Aim: to find the biaxial strain in the (0001) plane at which the minimum optical phonon frequency of Sb (R-3m) reaches 70 cm⁻¹, within 2 cm⁻¹. Method: PBEsol calculations in VASP. The protocol allows calculations at 0, +0.75, +1.5 and +2.25 % and at no intermediate or further settings.

At +2.25 % the first result is 67 cm⁻¹. Since the result at the extreme setting was already too low, the search continues on the one remaining side with +1.5 %, which gives 75 cm⁻¹. The target of 70 cm⁻¹ falls between the results for +1.5 % and +2.25 %, which are neighbouring settings, and no available setting lies between them. Both results miss the tolerance. The better of the two is +2.25 %, with 67 cm⁻¹, and a straight-line estimate puts the target at about +1.97 %.